We want the volume per atom of MoTeSe (R3m) to equal 22.4 Å³, within 0.1 Å³. The setting we vary is the biaxial strain in the (0001) plane. Each run is a PET-OMat-S+D3(BJ) calculation in UPET 0.3.1. Only the following settings can be chosen for a run: -2.4, -1.2, 0, +1.2 and +2.4 %.

First we try 0 %. We obtain 21.7 Å³.

The current value is too low. Here the physics helps, since stretching a crystal usually gives it more volume. The next setting is therefore +2.4 %. It gives 22.4 Å³. That is what we wanted. The target of 22.4 Å³ is reached within the tolerance, and the search ends after two runs.